# Which of the crystals that contain nitrogen has the wanted minimum direct gap

To find which of 14 crystals that contain nitrogen had a minimum direct gap of 2.6 eV (tolerance 0.1 eV), I calculated the minimum direct gap candidate by candidate using SIESTA 5.4.2 with AM05. The table below gives the known mean atomic mass of each candidate.

| candidate | structure | mean atomic mass (u) |
|---|---|---|
| LiZnN | half-Heusler | 29 |
| YScInN3 | P3m1 | 48 |
| Sc2AlInN4 | I-4m2 | 36 |
| SrMg2N2 | P4mm | 33 |
| Al2GaInN4 | P-4m2 | 37 |
| InBN2 | R3m | 38 |
| AlN | P6_3/mmc | 20 |
| Si2N2O | Cmc2_1 | 20 |
| TiHgN2 | P3m1 | 69 |
| Sc2InN3 | I-4m2 | 41 |
| InBN2 | P3m1 | 38 |
| GeSn2N4 | P2_1/m | 52 |
| K2PNO6 | Pm | 22 |
| Mg4PNCl2 | I-4m2 | 27 |

Earlier results for crystals that contain nitrogen showed that those with a higher mean atomic mass mostly had a smaller minimum direct gap, so I used that to guide the choice.

1. I started with GeSn2N4, which gave 0.3 eV.
2. The result was below the target, so the next candidate needed a lower mean atomic mass. I chose LiZnN (29 u), which gave 0.7 eV.
3. That was too low, so I took a crystal with a lower mean atomic mass next: AlN, with a mean atomic mass of 20 u. It gave 3.6 eV.
4. Joining the last two results with a straight line gave about 23 u for the mean atomic mass needed. I picked K2PNO6 (22 u), the nearest one left, and got 3.0 eV.
5. That was too high, so I took a crystal with a higher mean atomic mass next: Mg4PNCl2, with a mean atomic mass of 27 u. It gave 1.7 eV.

After five runs, I stopped the search with nothing found. The target was 2.6 eV. The results and the search rule put the wanted mean atomic mass between 22 u and 27 u, and no candidate left untried had a mean atomic mass there. The nearest we got was K2PNO6, with 3.0 eV.